Calculations with PBEsol in VASP were made to find at which share of Sc replaced by Al the maximum zone-centre vibration frequency of ScN (rock salt) would come to 535.2 cm⁻¹, with a tolerance of 9.0 cm⁻¹. No settings other than 0, 25, 50, 75 and 100 % could be used for the runs.

The first run, at 75 %, gave 704.6 cm⁻¹. The value was too high. Since one run alone did not indicate the direction, a second one followed at 50 %, giving 630.4 cm⁻¹. A linear estimate from the last two runs placed the target near 18 %. The run was made at the nearest available setting, 25 %, and gave 560.3 cm⁻¹.

The value had moved the right way but not far enough. The next run was made further along, at 0 %, and gave 534.8 cm⁻¹. It fell within the tolerance, so the search stopped at this point. Exactly 535.2 cm⁻¹ would have required a setting of about 0.4 %, as interpolated between the runs.